Among 14 crystals that contain tungsten, one with a density of 13.0 g/cm³, within 0.4 g/cm³, was sought. Each candidate was calculated in turn with CHGNet 0.3.0 in the chgnet package.

Known values of mean atomic mass for the candidates are listed below.

| candidate | structure | mean atomic mass (u) |
|---|---|---|
| ZrWO5 | Pm | 50.7 |
| WMoO6 | P4mm | 47.0 |
| HfWO5 | Pmma | 63.2 |
| WMo | Imma | 139.9 |
| WMoSi4 | Cmme | 65.4 |
| W2MoN3 | I4/mmm | 84.3 |
| W2MoO9 | P-3m1 | 50.6 |
| TaW3Mo2 | Cm | 154.1 |
| AlGaW4C2 | P-6m2 | 107.0 |
| NbW2Si6 | Fmmm | 69.9 |
| TiTaWN3 | Cm | 75.8 |
| TaNbWMoN4 | Pmm2 | 76.2 |
| GaInCu2W4O16 | C2 | 54.3 |
| HfWO5 | I4mm | 63.2 |

For crystals that contain tungsten, earlier results indicated that the density is mostly higher where the mean atomic mass is higher. This was used to pick candidates.

The first candidate was HfWO5 (Pmma), with a density of 8.0 g/cm³. Since the value was too low, AlGaW4C2 was calculated next, as its mean atomic mass of 107.0 u was higher. The result was 13.2 g/cm³. The search ended here, since this crystal was the one being looked for.